## Finding the biaxial strain in the (0001) plane that sets the density of MgZn4O5 (R3m)

The question is at which biaxial strain in the (0001) plane the density of MgZn4O5 (R3m) reaches 5.179 g/cm³, within 0.007 g/cm³. Calculations with PET-OMAD-S in UPET 0.3.1 answer it. Runs are available only at -2.25, -1.5, -0.75 and 0 %.

The first setting is -1.5 %. It gives 5.228 g/cm³. So far the result is too high. Because stretching a crystal usually lowers its density, the search moved to 0 %. That run gave 5.138 g/cm³. The last two runs, joined by a straight line, point to about -0.68 %. The next run is at -0.75 %, the nearest setting. It gives 5.183 g/cm³. No further runs are needed. The tolerance is met.